# Picking one of the films that contain platinum by its ionisation energy

Out of 15 films that contain platinum, we wanted the one whose ionisation energy is 5.546 eV, give or take 0.090 eV. Each candidate was calculated in turn with PBE, using Quantum ESPRESSO.

Earlier calculations give the band gap for every candidate, listed here:

| candidate | crystal structure | film | band gap (eV) |
|---|---|---|---|
| K2PtF6(10-10) | P-3m1 | 15.3 Å | 2.44 |
| PtTeSe(11-20) | P-3m1 | 3.9 Å | 0.30 |
| Cs2PtBr4F2(110) | – | 8 Å, F at the surface | 1.72 |
| K2PtCl6(111) | Fm-3m | 5.8 Å | 2.13 |
| TiPtSi(110) | half-Heusler | 10.4 Å | 0.15 |
| Zr2NiPtSn2(11-20) | R3m | 4.4 Å | 0.25 |
| PtSiS(001) | P2_13 | 11.7 Å | 0.57 |
| Na2PtO2(010) | Immm | 4.6 Å | 0.16 |
| Pt3Ge2(100) | Cmcm | 3.5 Å | 0.20 |
| K2PtBr6(111) | Fm-3m | 6.1 Å | 1.56 |
| Cs2PtBr6(110) | – | 8 Å, Br at the surface | 1.67 |
| Cs2PtBr4Cl2(110) | – | 8 Å, Cl at the surface | 1.76 |
| PdPtS2(100) | – | 9 Å, S at the surface | 0.16 |
| Cs2PtI3Cl3(11-20) | R3m | 4.0 Å | 1.63 |
| PdPtTe2(11-20) | R3m | 4.0 Å | 0.25 |

Earlier results for films that contain platinum show that those with a larger band gap mostly have a higher ionisation energy. That gives a sensible way to choose which candidate to try.

The first candidate is PtTeSe(11-20), and its ionisation energy comes out at 4.741 eV. That is too low, so the next candidate should have a larger band gap: K2PtBr6(111), with a band gap of 1.56 eV. It gives 6.288 eV. This is more than the target, which points toward a smaller band gap. PtSiS(001), with 0.57 eV, gives 5.496 eV. This crystal is the answer, since its result is within the tolerance of the target.